A target elastic constant C11 among crystals with the zinc-blende structure

The question is which of 15 crystals with the zinc-blende structure has an elastic constant C11 of 206.22 GPa, within 10.00 GPa. We calculate the elastic constant C11 with LAK in VASP, one candidate at a time.

The table below lists the mean nearest-neighbour distance for every candidate, taken from earlier calculations.

```
candidate,mean nearest-neighbour distance (Å)
GaN,1.975
BP,1.972
BN,1.571
AlSb,2.714
InN,2.191
InP,2.588
SnC,2.208
SiC,1.891
CdS,2.587
HfC,2.189
GaAs,2.493
AlP,2.380
SiSn,2.642
GaP,2.389
InAs,2.691
```

We can lean on what is known for crystals with the zinc-blende structure. There, those with a larger mean nearest-neighbour distance have mostly shown a lower elastic constant C11, and this guides the choice. So we try CdS first, and the elastic constant C11 is 68.56 GPa. Since that's too low, we look for a smaller mean nearest-neighbour distance. For AlP the mean nearest-neighbour distance is 2.380 Å, and the result is 142.76 GPa. Fitting a straight line through the last two results gives a mean nearest-neighbour distance near 2.203 Å. We pick SnC, at 2.208 Å, the nearest one left, and get 211.22 GPa. Since the result is within the tolerance of the target value, this is the crystal we wanted.